Screening crystals that contain molybdenum by density of states near the Fermi level

This search asks which of 10 crystals that contain molybdenum has a density of states near the Fermi level of 0.437 states/eV per atom to within 0.020 states/eV per atom. Candidates are calculated one by one with MS-PBEl, using VASP 6.6.1. For guidance, the table below gives the known mean atomic mass of each candidate.

| candidate | structure | mean atomic mass (u) |
|---|---|---|
| TiMoCN | R3m | 42 |
| PtMo | Pmma | 146 |
| HfNb2MoC4 | C2/m | 64 |
| ZrMoN2 | P-6m2 | 54 |
| MoO2 | P4_2/mnm | 43 |
| HfTiMo2N2 | Pm | 74 |
| WMoN2 | P3m1 | 77 |
| RuMo | P-3m1 | 99 |
| Ba2WMoO6 | Fm-3m | 65 |
| VMo2N3 | R32 | 47 |

Among crystals that contain molybdenum, a higher mean atomic mass has in earlier results mostly gone with a higher density of states near the Fermi level, and we use this to pick the next candidate. Our first choice is MoO2, with a result of 0.197 states/eV per atom. We need a higher value, so we choose WMoN2 with its higher mean atomic mass of 77 u. It gives 0.650 states/eV per atom. Linear estimation from the last two results points to a mean atomic mass of about 61 u. Next is HfNb2MoC4, closest at 64 u, giving 0.410 states/eV per atom. A straight line through the last two points reaches the target at a mean atomic mass near 65 u. The best match left is Ba2WMoO6, with a mean atomic mass of 65 u, which gives 0.170 states/eV per atom. The result for Ba2WMoO6 moved away from the target, against the rule of thumb. So the mean atomic mass is not all that counts. We continue the search. We need a higher value, so we choose HfTiMo2N2 with its higher mean atomic mass of 74 u. It gives 0.430 states/eV per atom. This is the crystal we were after, which ends the search after five runs.